Among 10 crystals that contain bismuth, a crystal with a band gap of 0.622 eV within 0.040 eV is sought. The band gap is calculated for one candidate at a time, with mBJ in VASP 6.6.1. The crystal structures had been relaxed beforehand with PBE+D3(BJ). For every candidate, the mean atomic mass is available in advance, as listed here.

| candidate | mean atomic mass (u) |
|---|---|
| Bi2Se3 (R-3m) | 131.0 |
| InBi2SbSe6 (Cm) | 112.8 |
| BiSbTeS2 (R3m) | 104.5 |
| InBi2SbTeSe5 (Cm) | 117.7 |
| Bi2Sb2Te5Se (P2/m) | 137.8 |
| InBi2SbTe6 (Cm) | 142.0 |
| BiSbTeSeS (R3m) | 113.9 |
| Bi2Te3 (R-3m) | 160.2 |
| AuBiCl4 (C2/m) | 91.3 |
| BiSbTeSe2 (R3m) | 123.3 |

The choice is guided by earlier results for crystals that contain bismuth, in which a higher mean atomic mass mostly came with a smaller band gap.

The search starts with Bi2Sb2Te5Se, which gives 0.248 eV. As the last value lies below the target, InBi2SbTeSe5, with a lower mean atomic mass of 117.7 u, follows. It yields 0.722 eV. By linear estimate, the target corresponds to a mean atomic mass of about 121.9 u. The next candidate is therefore BiSbTeSe2, whose mean atomic mass is 123.3 u. It gives 0.689 eV. A straight line through the last two results puts the target at a mean atomic mass of about 134.7 u. Of the remaining candidates, Bi2Se3 comes nearest (131.0 u) and gives 0.632 eV. The target of 0.622 eV is met, so this is the crystal that was looked for.